The task is to find the biaxial strain in the (0001) plane at which the minimum direct gap of SiC (wurtzite) reaches 4.07 eV, within 0.03 eV. Each run is a PBEsol calculation in Quantum ESPRESSO. The workflow accepts -1.5, 0, +1.5 and +3 % as settings and no others.

At +3 %, the first run yields 3.46 eV. With the first run at an end of the range and its value too low, only one direction is left to explore. The workflow continues with +1.5 %: 3.66 eV. A straight line through the last two runs reaches the target at about −1.6 %. The nearest available setting is −1.5 %, which gives 4.05 eV. The target of 4.07 eV is met within the tolerance after three runs.

The table below lists all runs described above, in the order in which they were made.

```
strain (%)  minimum direct gap (eV)
3                              3.46
1.5                            3.66
−1.5                           4.05
```